## Worked exercise: setting the shear modulus of Rh (fcc) through the share of Rh replaced by Cu

The exercise asked at which share of Rh replaced by Cu the shear modulus of Rh (fcc) reached 64.5 GPa, within 2.0 GPa. Calculations with PBEsol in VASP were used to answer it. The available settings were 0, 25, 50 and 100 %, and no calculations were made between or beyond them.

The first run, at 100 %, gave 59.0 GPa.
With the first run at the end of the available range and its result too low, every remaining candidate lay on one side. We took 50 % next and obtained 65.2 GPa.
This was within the tolerance of the target, and the search ended after two runs.
An interpolation between the runs placed the exact value of 64.5 GPa at about 55.6 %.